We search among 10 crystals that contain molybdenum for one with a density of states near the Fermi level of 0.429 states/eV per atom within 0.010 states/eV per atom, computing one candidate at a time with AM05 in Elk. The crystal structures stem from an earlier relaxation with r2SCAN.

The following table gives the known mean atomic mass of each candidate:

```
candidate          mean atomic mass (u)
MoPbS4 (Cmmm)                        72
VMoSi2Ge2 (F222)                     58
NbMoSi2Ge2 (F222)                    65
ZrMoS4 (Cmmm)                        53
NbPtMo2 (P4/mmm)                    120
TiMoSi2Ge2 (F222)                    58
NbMo (Cmmm)                          94
TiMoN2 (P6_3/mmc)                    43
NbMo (CsCl type)                     94
MoSi2 (I4/mmm)                       51
```

For crystals that contain molybdenum, earlier results link a higher mean atomic mass with a higher density of states near the Fermi level in most cases. The next choice relies on this.

We begin with MoPbS4 and find 0.523 states/eV per atom. The result lies above the target. We move to a lower mean atomic mass and choose NbMoSi2Ge2 (65 u), which yields 0.457 states/eV per atom. This is too high, so we take a crystal with a lower mean atomic mass next: VMoSi2Ge2, whose mean atomic mass is 58 u. It gives 0.560 states/eV per atom. Against the rule of thumb, VMoSi2Ge2 takes us further from the target, so the mean atomic mass alone does not decide. The search goes on. To lower the result, we pick TiMoN2, whose mean atomic mass is lower at 43 u. The calculation gives 0.429 states/eV per atom. The result lies within the tolerance. We take this crystal as the answer and end the search.